Minimum direct gap as a criterion for choosing among crystals of space group C2/m

Calculations with HSE06@PBE in GPAW are made, one candidate after another, to find which of 15 crystals of space group C2/m reaches a minimum direct gap of 2.4 eV within 0.2 eV. Before these calculations, the structures were relaxed with a different method, PBEsol.

Each candidate is listed below with its mean atomic mass, a quantity already known:

```
candidate,mean atomic mass (u)
Cs2LiGaH4F2,38.5
Pb5Te2Se3,152.8
Lu2Sn2O7,63.6
AgNbO3,49.8
Si3Ge2SnN8,32.9
Al6GaInN8,28.7
NaLiAl2O4,18.5
ZrSi3O8,25.3
Lu3InN4,87.0
TaAlN2O,50.4
Si2GeSnO8,31.3
Mg5ZnS6,31.6
SnCO4,32.5
Pb5Se3S2,133.7
CdSiO3,37.7
```

Within crystals of space group C2/m, earlier calculations show that a smaller minimum direct gap mostly accompanies a higher mean atomic mass. Candidates are chosen with this in mind.

1. Starting with Mg5ZnS6, one obtains a minimum direct gap of 3.3 eV.
2. Since the value is too high, TaAlN2O is calculated next, its mean atomic mass (50.4 u) being higher. The result is 2.8 eV.
3. According to a linear estimate, a mean atomic mass of approximately 65.4 u should meet the target. The nearest of the remaining crystals is Lu2Sn2O7, whose mean atomic mass is 63.6 u, and the calculation gives 4.5 eV.
4. The calculation for Lu2Sn2O7 does not follow the rule of thumb, as the result moves away from the target. Other factors besides the mean atomic mass are evidently involved, and further candidates are considered. Being too high, this result points to a crystal with a higher mean atomic mass. The choice falls on Pb5Se3S2 (133.7 u), which yields 0.6 eV.
5. The last two results, joined by a straight line, suggest a mean atomic mass of about 101.3 u. Among the candidates not yet calculated, Lu3InN4 (87.0 u) is closest. It gives 2.5 eV.

This crystal therefore meets the requirement, and the search ends.